Using PBEsol in VASP 6.6.1, we search for the strain along [0001] under uniaxial stress that gives Mn6GaSn (P-6m2) a net spin moment per atom of 0.99 μB, within 0.01 μB. The settings available for the runs were -1.6, -0.8, 0, +0.8 and +1.6 %, and no others.

The first run, at +0.8 %, gives 1.09 μB. Since the value is too high and one run leaves the direction open, we add a run at −0.8 %, giving 1.02 μB.

From the last two runs, a linear estimate gives about −1.49 %. We take the nearest available setting, −1.6 %, and obtain 0.99 μB. That is close enough to the target of 0.99 μB, and the search stops after three runs.